# A search among crystals that contain vanadium for a target formation energy

Which of 9 crystals that contain vanadium has a formation energy of -0.876 eV/atom, within a tolerance of 0.090 eV/atom? To answer this, the formation energy of individual candidates is calculated in turn with PBE in GPAW.

Each candidate is listed below together with its mean atomic mass, which is already known.

| candidate | mean atomic mass (u) |
|---|---|
| VWO5 (Pmm2) | 45.0 |
| ScVSi2S2 (P4mm) | 36.0 |
| CsV2P2 (I4/mmm) | 59.3 |
| VAlB4 (Pmmm) | 20.2 |
| NbVP2 (Imm2) | 51.4 |
| YMg2VO6 (Cc) | 28.4 |
| V6GaPb (Pm-3) | 72.8 |
| VW (R-3m) | 117.4 |
| Li2ScVRh4 (R-3m) | 65.2 |

Among crystals that contain vanadium, a higher mean atomic mass has generally been found to accompany a higher formation energy in earlier results. The selection of candidates is guided accordingly. The search begins with VWO5, for which the calculation gives -2.159 eV/atom. To raise the result, a candidate with a higher mean atomic mass is selected, namely V6GaPb (72.8 u). It yields 0.047 eV/atom. A linear estimate from the last two results puts the target near a mean atomic mass of 61.2 u. The closest remaining candidate is CsV2P2 (59.3 u), which yields -0.539 eV/atom. Linear estimation from the two latest results indicates a mean atomic mass of about 51.5 u. Of those remaining, NbVP2 (51.4 u) is the nearest, and it gives -0.917 eV/atom. With this result, the crystal sought has been found, the target of -0.876 eV/atom having been met after four runs.